The goal is a mean nearest-neighbour distance of 2.3830 Å, within 0.0008 Å, for AlGa3P4 (P3m1). The setting to adjust is the strain along [0001] under uniaxial stress, and each run uses MACE-MPA-0 in MACE 0.3.16. You may choose from -2, -1, 0, +1 and +2 %, and no other settings are possible.

The first run, at -2 %, gives 2.3723 Å. So far the result is too low, and it is known that stretching a crystal usually moves its atoms apart. The search therefore continues with 0 % and obtains 2.3852 Å. Next comes -1 %, between -2 % and 0 %, whose results lie on either side of the target. It gives 2.3811 Å. The search ends without a match. The settings -1 % and 0 % are next to each other among those available, and 2.3830 Å falls between their results, but neither result is within the tolerance. The nearest is -1 % at 2.3811 Å, and a linear interpolation puts the target at roughly -0.5 %.